The task is to determine the pressure that brings the static permittivity of MgZnO2 (P-4m2) to 6.9 ± 0.1, by calculations with PBEsol in VASP. Runs can be performed at 0, 4, 8 and 12 GPa and at no other settings.

Starting at 0 GPa, the calculation returns 7.5. A value too high at the extreme setting leaves settings on one side only. Of these, 8 GPa comes next. Its result is 6.8.

This is within the tolerance, and the search ends. For exactly 6.9, interpolation between the runs suggests a setting of about 6.86 GPa.